The task is to find a crystal with an effective hole mass of 0.403 mₑ, within 0.050 mₑ. There are 9 crystals of four elements to choose from. We calculate them one by one with r2SCAN in VASP 6.6.1. The structures used here come from an earlier relaxation with PBE. We already have the band gap for all candidates from earlier calculations. They are listed below.

| candidate | structure | band gap (eV) |
|---|---|---|
| Sr2CaHf2O7 | I4mm | 4.1 |
| TiSi2SnO8 | Pmmn | 2.2 |
| Ga2B3PN4 | Imm2 | 1.3 |
| TiRuGe2O8 | Imm2 | 0.8 |
| Bi4TeSeO4 | C2/m | 0.3 |
| MgCdSeS | P3m1 | 1.7 |
| Cd4Te2SeS | Pm | 0.5 |
| Y3Sc2Al2N7 | R3m | 0.6 |
| TaSi2BiO8 | I-4m2 | 2.0 |

We choose the next candidate with a rule from earlier results. For crystals of four elements, the effective hole mass is mostly larger when the band gap is larger. The first candidate is TiSi2SnO8. Its effective hole mass comes out as 1.621 mₑ. The result is too high. A crystal with a smaller band gap should help. We choose Bi4TeSeO4, at 0.3 eV, and get 0.392 mₑ. So this is the crystal we were looking for.